Among 8 crystals that contain arsenic, which one has a transverse speed of sound of 3.18 km/s, within 0.02 km/s? PW91 calculations in GPAW are run for one candidate at a time.

The volume per atom of each candidate is known from earlier calculations. The table lists them.

```
candidate    structure  volume per atom (Å³)
Al4SbAs3         P-43m                 25.03
BAs        zinc blende                 13.95
InAs       zinc blende                 29.41
AlAs       zinc blende                 23.50
Ga3AlAs4         P-43m                 23.79
GaAl3As4         P-43m                 23.59
GaAlAs2          P-4m2                 23.70
GaAs       zinc blende                 23.90
```

For crystals that contain arsenic, earlier results indicate that the transverse speed of sound is mostly lower where the volume per atom is larger. The search uses this to decide which candidate to try. Run 1 is GaAlAs2. Its transverse speed of sound comes out as 3.05 km/s. The result is below the target. GaAl3As4 has a smaller volume per atom (23.59 Å³) and is tried next. It gives 3.18 km/s. This crystal meets the target. Done.